**Worked example: which biaxial strain in the (010) plane yields the wanted mean nearest-neighbour distance for Hf3NiSi4 (Pm)**

The mean nearest-neighbour distance of Hf3NiSi4 (Pm) depends on the biaxial strain in the (010) plane. We look for the biaxial strain in the (010) plane at which it equals 2.4904 Å, within 0.0005 Å. All runs use PET-OMat-S in UPET. Runs are possible only at the settings 0, +0.75, +1.5 and +2.25 %.

We begin at 0 %. The result is 2.4845 Å.

The value so far is too low. We know that stretching a crystal usually moves its atoms apart. This tells us which side to search. The next setting is +1.5 %, and it gives 2.4907 Å.

This lies within the tolerance, so we are done.

For exactly 2.4904 Å, interpolation between the runs suggests about +1.427 %.